Task: among 15 crystals of space group P-4m2 that contain phosphorus, locate one whose mean nearest-neighbour distance lies within 0.020 Å of 2.515 Å. Each candidate gets its own PET-OMat-S calculation in UPET 0.3.1.

We already have the mean atomic mass of each candidate, listed here:

```
candidate,mean atomic mass (u)
GaSbP2,63
Ga2PN,46
AlBP2,25
Al2PN,25
Al3AsP2,36
Nb4Pd3P8,63
InBP2,47
Li2FeCoP2,32
BSbP2,49
Fe2PCl,45
Ti4Ni3P8,41
Li2MnCoP2,32
Nb4Pt3P8,80
Ga2AsP,61
GaBP2,36
```

Within crystals of space group P-4m2 that contain phosphorus, earlier results show that a higher mean atomic mass mostly means a larger mean nearest-neighbour distance. The search relies on this rule for these crystals only.

We start with Ga2PN and get 2.126 Å. Too low. We pick Nb4Pt3P8 with a higher mean atomic mass of 80 u and obtain 2.526 Å. That matches 2.515 Å, and the search ends with this crystal after two runs.